## Matching a target work function within a set of films that contain germanium

Among 10 films that contain germanium, we look for one with a work function of 4.837 eV within 0.030 eV, calculating the work function with PBEsol in the unnamed code for one candidate at a time.

The following table shows the mean nearest-neighbour distance of each candidate, taken from earlier calculations.

```
candidate	crystal structure	film	mean nearest-neighbour distance (Å)
Si3GeC(010)	Cm	5.3 Å	2.0255
NiPtGe(010)	Pmmn	11.0 Å	2.3743
Th3Ge2(101)	P4/mbm	5.5 Å	2.8465
VReSi2Ge2(100)	–	8 Å, Ge at the surface	2.5572
W2MoSi4Ge2(100)	Fmm2	4.6 Å	2.5444
TaSiGe(001)	–	8 Å, Ge at the surface	2.6455
HfTiSi3Ge(100)	C2	6.4 Å	2.5771
CoIrSiGe(001)	P2_1	4.7 Å	2.3045
YMn2GeC(100)	Cmcm	3.7 Å	2.0306
Ti2PdSi2Ge(010)	–	9 Å, Pd at the surface	2.5370
```

Among films that contain germanium, a larger mean nearest-neighbour distance mostly goes with a smaller work function, according to earlier results. The search uses this to pick the next candidate. We begin with Ti2PdSi2Ge(010), which gives 4.311 eV. The value falls short of the target, so we move to CoIrSiGe(001), whose mean nearest-neighbour distance of 2.3045 Å is smaller. It gives 4.826 eV. This crystal meets the target of 4.837 eV, and the search stops.